**A search over strain along [001] under uniaxial stress for a target band gap of NaCl (rock salt)**

We determine the strain along [001] under uniaxial stress for which the band gap of NaCl (rock salt) equals 6.521 eV within 0.005 eV, and we do so by running HSE06@PBE calculations in GPAW 26.7.0. We first relax all structures with PBEsol and then carry out the calculations on them. Our runs are limited to the settings -1, 0, +1 and +2 %.

We begin with a run at 0 %, which gives 6.494 eV.

The result falls short of the target. To find the direction, we need a second run, and at +1 % it gives 6.459 eV.

From a linear estimate based on the last two runs, we expect the target near -0.8 %. We run at -1 %, the closest available setting, and obtain 6.518 eV.

Since the value is within the tolerance, the search ends.